## Search over biaxial strain in the (001) plane for a set minimum direct gap in Cd2Bi2S4IBr (Cm)

optB88-vdW calculations in CP2K are used to find the biaxial strain in the (001) plane that gives Cd2Bi2S4IBr (Cm) a minimum direct gap of 1.733 eV. A result within 0.008 eV counts as a match. Before these calculations, each structure had been relaxed with r2SCAN. The choice of setting is limited to 0, +1.2, +2.4 and +3.6 %.

First run: 1.797 eV at 0 %. The first run sat at the edge of the available settings. It came out too high. Settings on only one side are left to try. The run with +1.2 % gives 1.731 eV. That is within the allowed distance from 1.733 eV. The search is complete.